# The pressure required for a target volume per atom in InAg3 (Cu3Au type)

The aim was to find the pressure for which the volume per atom of InAg3 (Cu3Au type) equals 16.98 Å³ within 0.05 Å³. All runs used PBEsol in VASP 6.6.1. Calculations are available only at the following settings: 0, 2.5, 5 and 7.5 GPa.

An initial calculation at 2.5 GPa yields 17.33 Å³.

It is known that pressure lowers the volume per atom. As the value so far was too high, the search moved to 7.5 GPa, where the result was 16.67 Å³.

From a linear estimate based on the last two runs, the target should be reached near 5.2 GPa. The run at 5 GPa, the nearest available setting, gives 16.98 Å³.

This lies within the tolerance of the target value, and the search therefore stops here.